Finding the strain along [010] under uniaxial stress at which Ni2Pt2Si3Ge (Pm) reaches a target transverse strain

The task is to bring the transverse strain of Ni2Pt2Si3Ge (Pm) to 0.326 %, within 0.060 %, by changing the strain along [010] under uniaxial stress. Each run is an RPBE calculation in the unnamed code. Only a fixed set of settings can be used. These are -1.6, -0.8, +0.8 and +1.6 %.

We start at +0.8 %. The result is -0.293 %. The last run gives a value that is too low. The next setting follows from the fact that a crystal that is stretched in one direction usually shrinks across it. It is -1.6 %, and it gives 0.603 %. By a straight line through the last two runs, the target lies near -0.86 %. The nearest setting is -0.8 %. It yields 0.311 %. This meets the target. The search is over after three runs.